The search varies the pressure until the lattice parameter a of K3ICl2 (P-6m2) matches 4.33 Å within 0.02 Å, using LDA in VASP. Only the settings 0, 2, 4, 6 and 8 GPa are available for this search.

The search begins at 8 GPa, which yields 3.93 Å.

The current value is too low. It is known that pressure usually shortens the lattice parameters. This points the search to 4 GPa, and the run there gives 4.09 Å.

The last two runs, joined by a straight line, point to about -2.0 GPa. The search takes 0 GPa, the nearest available, and obtains 4.32 Å.

The value falls within the tolerance of the target, which ends the search.